Selection from crystals of four elements by band gap

The question was which of 12 crystals of four elements has a band gap of 2.78 eV, within 0.10 eV. The band gap was calculated with LAK in VASP, for one candidate at a time. Before these calculations, the structures were relaxed with r2SCAN.

The mean atomic mass is already known for every candidate and is listed below:

| candidate | structure | mean atomic mass (u) |
|---|---|---|
| HfTaSnO6 | Imm2 | 63.79 |
| K2TaNbO6 | Pmm2 | 44.80 |
| ZnCd2HgS4 | P1 | 77.38 |
| NaZnBO3 | C2/c | 24.53 |
| AlGaAg2S4 | I-42m | 55.09 |
| KHf2BiO6 | P4/mmm | 70.11 |
| Ta2Nb3C2N3 | Amm2 | 70.67 |
| K2YAuCl6 | Fm-3m | 57.68 |
| Cd4TeSe2S | Cm | 95.91 |
| HfAl2PbO6 | I-42m | 53.56 |
| Zr2PdWSi4 | Pm | 73.13 |
| NaLaTi2O6 | P4/mmm | 35.36 |

Earlier results for crystals of four elements show that those with a higher mean atomic mass mostly have a smaller band gap, and this was used to guide the choice of candidates.

1. A value of 1.02 eV was obtained for Cd4TeSe2S, the first candidate.
2. Too low a result was obtained, and the next candidate, KHf2BiO6, was picked for its lower mean atomic mass of 70.11 u. Its result is 2.77 eV.

This crystal is therefore the one that was looked for, and the search was ended there.